Using LDA in CP2K 2026.2, we calculate the mean nearest-neighbour distance of 12 crystals of four elements one by one until one reaches 2.92 Å, within 0.04 Å. For all candidates the mean atomic mass is known beforehand. The table below gives it.

| candidate | structure | mean atomic mass (u) |
|---|---|---|
| Ge3SnTe2S2 | P4/mmm | 82 |
| Sn2BiSb3Te8 | Pm | 131 |
| Cd4TeSe2S | Pmmm | 96 |
| Mg3ZnTeS3 | Amm2 | 45 |
| AlGa2In3Te6 | Cm | 106 |
| ScNi6C2S2 | Pm | 44 |
| AlIn4Sb4As | R-3m | 105 |
| GaInTeSe | P3m1 | 98 |
| ZnInCuSe3 | Cm | 80 |
| CdGeH2O4 | Pm | 31 |
| Na2CdSnSe4 | C2/m | 74 |
| Ga2B2AsN3 | P-6m2 | 35 |

Earlier data on crystals of four elements show a tendency that helps here. Those with a higher mean atomic mass mostly also have a larger mean nearest-neighbour distance, and the next candidate is chosen accordingly. First calculated is Ge3SnTe2S2, and the result is 2.81 Å. The value is too low. A higher mean atomic mass should help, so Cd4TeSe2S (96 u) is next. Its result is 2.75 Å. This is a step in the wrong direction. For Cd4TeSe2S the mean atomic mass did not predict the result well, which shows that other factors matter too. The search goes on. Since the result lies below the target, we turn to a crystal with a higher mean atomic mass. This is AlGa2In3Te6, at 106 u, and it gives 2.91 Å. AlGa2In3Te6 meets the target with 2.91 Å, after three runs.